The target is a Fermi velocity of 6.953 ×10⁵ m/s (within 0.010 ×10⁵ m/s) for Ru (fcc). Calculations with r2SCAN in VASP locate the required biaxial strain in the (111) plane. The accessible settings are limited to -1, -0.5, 0, +0.5 and +1 %.

At +1 %, the initial calculation yields 6.927 ×10⁵ m/s. With the first run at an extreme setting falling short of the target, the search continues only toward the remaining side. At 0 %, the value is 7.066 ×10⁵ m/s. The target lies between the results at 0 % and +1 %, so +0.5 % is next. It gives 6.999 ×10⁵ m/s. Between the adjacent settings +0.5 % and +1 %, the results enclose the target of 6.953 ×10⁵ m/s. Neither lies within the tolerance, however. The best available setting is +1 %, giving 6.927 ×10⁵ m/s. A linear estimate puts the target at roughly +0.82 %.